This search seeks the strain along [11-20] under uniaxial stress for which the volume per atom of ScAlO3 (R3c) equals 10.20 Å³ within 0.01 Å³. All runs are PBE calculations in VASP. Only the settings 0, +1.2, +2.4 and +3.6 % are available for calculation.

Starting at 0 %, the result is 10.05 Å³.

The last result was too low. The relevant physical fact is that stretching a crystal usually gives it more volume. Accordingly, +2.4 % was chosen next. This run gave 10.15 Å³.

From a straight line through the last two results, the target lies at about +3.6 %. The next run is at +3.6 % and gives 10.20 Å³.

This result matches the target of 10.20 Å³ within the tolerance. The search ends here, after three runs.